**Controlling the minimum direct gap of Al2Ga2AsP3 (Cm) with the strain along [001] under uniaxial stress**

Our aim is a minimum direct gap of 1.146 eV for Al2Ga2AsP3 (Cm), within 0.007 eV, by choosing the strain along [001] under uniaxial stress. We find the right setting through PBE calculations done with ABINIT 10.8.3. For this question, results are available only for 0, +0.5, +1 and +1.5 %.

We begin at +1.5 %, which gives 1.096 eV. Since the first run sat at an extreme setting and gave too low a value, only one direction is left to search. The next run used +0.5 %. It gave 1.187 eV.

A linear estimate from the last two runs points to about +0.95 %. The nearest setting we can use is +1 %, and it gives 1.143 eV. That lies close enough to the target of 1.146 eV, and the search is complete after three runs.